Out of 11 lead-doped crystals that contain aluminium, one is sought whose substitution energy equals 0.9 eV within 0.2 eV. The substitution energy is computed candidate by candidate with PBEsol in VASP 6.6.1. Earlier calculations give the distance to the site's neighbours of each candidate. The values are listed below.

| candidate | crystal structure | defect | mean distance to neighbours (Å) |
|---|---|---|---|
| Al6Ga | R-3m | Pb-doped, cell of 28 atoms | 2.959 |
| AlIn4P5 | R3m | Pb-doped, cell of 30 atoms | 2.680 |
| AlB2 | P6/mmm | Pb-doped, cell of 54 atoms | 2.559 |
| Cr2AlC | P6_3/mmc | Pb-doped, cell of 32 atoms | 2.779 |
| AlAgTe2 | P3m1 | Pb-doped, cell of 36 atoms | 3.030 |
| SrAl2InAs | P3m1 | Pb-doped, cell of 30 atoms | 2.863 |
| MgAl2C2 | P-3m1 | Pb-doped, cell of 30 atoms | 2.394 |
| AlMoB | Cmcm | Pb-doped, cell of 30 atoms | 2.549 |
| MgAl4 | P-1 | Pb-doped, cell of 35 atoms | 3.024 |
| Al2GaInO6 | R3 | Pb-doped, cell of 40 atoms | 2.312 |
| AlInO3 | R32 | Pb-doped, cell of 40 atoms | 2.326 |

Among lead-doped crystals that contain aluminium, a larger distance to the site's neighbours mostly goes with a smaller value of the substitution energy, according to earlier results. The search uses this relation.

1. Pb-doped MgAl2C2 is calculated first. The result is 5.4 eV.
2. Too high a value calls for a larger distance to the site's neighbours. The candidate Pb-doped Al6Ga, with 2.959 Å, is calculated next and gives 1.5 eV.
3. The target lies below this value. The next crystal should have a larger distance to the site's neighbours, and Pb-doped AlAgTe2, at 3.030 Å, is chosen. Its result is 0.5 eV.
4. Fitting a straight line through the last two results points to a distance to the site's neighbours of about 3.002 Å. Pb-doped MgAl4 is the closest candidate left, at 3.024 Å, and gives 0.8 eV.

It meets the target of 0.9 eV within the tolerance. The search ends after four runs.